Finding the pressure at which NaCl (rock salt) reaches a target mean nearest-neighbour distance

The question for NaCl (rock salt) is this: at which pressure does its mean nearest-neighbour distance come to 2.6615 Å, within 0.0060 Å? Calculations with r2SCAN in VASP 6.6.1 will tell us. The calculations, however, can be carried out only at 0, 2, 4 and 6 GPa, so any answer has to come from among these settings.

At 0 GPa, the first calculation gives a value of 2.7872 Å. We know that pressure usually brings the atoms closer together. With the current value too high, this points us toward 4 GPa, and the run there gives 2.6958 Å. A linear estimate from the last two runs places the target near 5.5 GPa. The nearest setting we can use is 6 GPa, and there the calculation gives 2.6584 Å. This meets the target of 2.6615 Å within the tolerance, which brings the search to an end.

The following table brings together the runs from the preceding discussion, arranged in the order in which they were done.

```
pressure (GPa)  mean nearest-neighbour distance (Å)
0                                            2.7872
4                                            2.6958
6                                            2.6584
```